Using r2SCAN in VASP, I searched for the biaxial strain in the (0001) plane at which Zn2Cd4Se5S (P3m1) has a volume per atom of 25.748 Å³, within 0.020 Å³. Calculations are possible at -1.5, -1, -0.5 and 0 % only, and at no other setting.

At 0 %, the first run gives 26.225 Å³. The current value is too high. From physics, stretching a crystal usually gives it more volume. The next setting is therefore −1 %, and there the value is 25.899 Å³. Taking the last two runs and joining them by a straight line gives about −1.46 % for the target. Running −1.5 %, the closest available, gives 25.735 Å³. This is within the tolerance, so I ended the search here.

The runs described above are listed below in chronological order.

```json
[
  {"strain (%)": 0, "volume per atom (Å³)": 26.225},
  {"strain (%)": -1, "volume per atom (Å³)": 25.899},
  {"strain (%)": -1.5, "volume per atom (Å³)": 25.735}
]
```